To determine the biaxial strain in the (0001) plane that gives ScGa2InO6 (R3) an in-plane stress of -2.569 GPa (within 0.600 GPa), I performed calculations with PBEsol in VASP 6.6.1. The available data are limited to the settings -1.5, -0.75, +0.75 and +1.5 %.

A first calculation at +1.5 % yields 5.649 GPa. The value so far is too high. Since more stretching needs more tensile stress, I move to -0.75 %, which gives -2.967 GPa. The result falls within the tolerance, and two runs were enough to reach it. By interpolation, the setting that gives exactly -2.569 GPa lies near -0.646 %.